Which of 11 crystals of three elements has a band gap of 0.260 eV, within 0.050 eV? The band gap is calculated for one candidate at a time with WC in GPAW. The table below lists the formation energy of each candidate, taken from earlier calculations.

```
candidate     structure  formation energy (eV/atom)
Zn2SeS           Pmc2_1                     -0.7421
HfTi2C3           P-3m1                     -0.8996
TiSiO4             Cmmm                     -2.8526
ZnCuN      half-Heusler                      0.4815
Al3As2P              Cm                     -0.5006
TaAlFe2         Heusler                     -0.4883
TiMoGe4          P4/mmm                     -0.3059
Sc3C2Br           P-3m1                     -0.9896
Zr2TiIn          P4/mmm                     -0.1811
LiMgSb           P6_3mc                     -0.5194
YAl2N3            P-3m1                     -1.2890
```

Guiding the choice is a trend seen in earlier results for crystals of three elements: a higher formation energy mostly goes with a smaller band gap.

For TiMoGe4, the first candidate, the result is 0.000 eV. The next candidate, Zn2SeS, has a lower formation energy (-0.7421 eV/atom), as the last result was too low. It gives 1.610 eV. Linear estimate from the last two results: a formation energy of about -0.3763 eV/atom. Nearest among those left is TaAlFe2 with -0.4883 eV/atom. Its result is 0.256 eV. TaAlFe2 meets the target with 0.256 eV, after three runs.